Which of 12 crystals of space group P2/c has a volume per atom of 10.753 Å³, within 0.500 Å³? The volume per atom is calculated for one candidate at a time with PET-OMAD-S in UPET 0.3.1.

Known values of mean atomic mass for the candidates are as follows.

| candidate | mean atomic mass (u) |
|---|---|
| Mg2ZnSi2 | 34.03 |
| AuPdSn8 | 125.31 |
| AgAuSn8 | 125.45 |
| YTaS4 | 66.35 |
| TaAsP | 95.62 |
| Sc3AlN4 | 27.23 |
| SiSn | 73.40 |
| YTaO4 | 55.64 |
| NbGaO4 | 37.77 |
| MgWS4 | 56.06 |
| Al3Ag | 47.20 |
| NbInO4 | 45.29 |

Earlier results for crystals of space group P2/c show that those with a higher mean atomic mass mostly have a larger volume per atom, which guides the choice of candidates. NbInO4 is taken first and gives 12.071 Å³. To lower the result, NbGaO4, with a lower mean atomic mass of 37.77 u, is calculated next: 10.606 Å³. The search ends with NbGaO4, whose value of 10.606 Å³ meets the target.